Calculations with r2SCAN in VASP 6.6.1 were used to establish at which strain along [0001] under uniaxial stress the mean nearest-neighbour distance of MgZn2CdO4 (R3m) comes to 1.9864 Å, with a tolerance of 0.0009 Å. Calculations are available only at -2, -1, 0, +1 and +2 %.

The first setting tested was +1 %, giving 1.9906 Å. Because stretching a crystal usually moves its atoms apart, a result that is too high indicates on which side the next setting lies. -1 % was therefore run, giving 1.9816 Å. A straight line through the last two runs reaches the target at about +0.1 %. The nearest available setting, 0 %, gave 1.9859 Å. With 1.9859 Å at 0 %, the target is met, and the search ends after three runs.